## Finding the biaxial strain in the (0001) plane at which LiNbO3 (R3c) reaches a target in-plane stress

Here the task is to tune the biaxial strain in the (0001) plane until the in-plane stress of LiNbO3 (R3c) is 2.1 GPa, within 0.4 GPa. The runs are done with PET-OMat-S in UPET. You can only run the calculation at the following settings: -2, -1, +1 and +2 %.

Starting at -1 %, we obtain -2.0 GPa. So far the value is too low. Since more stretching needs more tensile stress, the next run uses +2 %, which gives 3.6 GPa. A linear estimate based on the last two runs points to about +1.2 %. We take the nearest available setting, +1 %, which gives 2.0 GPa. The result is within the tolerance, and the search is finished after three runs.